Here is our question. Which of 15 films that contain silicon has a work function of 5.17 eV, within 0.04 eV? We calculate the work function for one candidate at a time, using PBE in GPAW 26.7.0. The next table shows one known value per candidate. It is the mean nearest-neighbour distance, taken from earlier calculations.

```
candidate        crystal structure    film  mean nearest-neighbour distance (Å)
PdSi(001)                    P2_13   9.8 Å                                2.496
BaSi(001)                     Cmcm   8.3 Å                                2.887
Zr2Si3Ge(001)                 C2/m  22.3 Å                                2.578
W2MoSi6(001)                  C222  13.3 Å                                2.513
SiC(10-10)               NiAs type   7.5 Å                                1.997
TiPtSi2(010)                Pmc2_1  19.9 Å                                2.502
MoSi2(0001)                 P6_222   4.4 Å                                2.517
CoSi2(111)                fluorite   9.3 Å                                2.312
MoSiC2(11-20)                  R3m   4.7 Å                                1.880
W2MoSi4Ge2(001)                 C2   6.7 Å                                2.534
NbSiAs(100)                 P4/nmm   3.5 Å                                2.523
SiGe2Pb(11-20)                 R3m   6.3 Å                                2.487
WMoSi4(100)                   Cmmm   6.8 Å                                2.558
TiPdSi2(010)                P2_1/m   7.1 Å                                2.440
HfTiSi2Ge2(100)                 C2   4.4 Å                                2.555
```

For films that contain silicon, a larger mean nearest-neighbour distance mostly goes with a smaller work function. Earlier results show this. It helps us pick the next candidate.

We start with NbSiAs(100). The calculation gives 4.27 eV. This falls short of the target. Next we look for a smaller mean nearest-neighbour distance. We take CoSi2(111), whose mean nearest-neighbour distance is 2.312 Å. It yields 5.16 eV. This is the crystal we were looking for. The search stops here.